At which biaxial strain in the (001) plane does the minimum direct gap of Mg3ZnO4 (Cmmm) reach 3.08 eV, within 0.02 eV? This is answered with PBEsol calculations in VASP. The available settings are limited to -1.2, 0, +1.2 and +2.4 %.

First run, at 0 %: 3.34 eV. The result exceeds the target, but one point does not fix the direction. Second run at +1.2 %: 3.23 eV. The last two runs, joined by a straight line, put the target near +2.8 %. The run at +2.4 %, the closest setting available, gives 3.07 eV. The target is 3.08 eV, and this result is within tolerance. The search ends after three runs.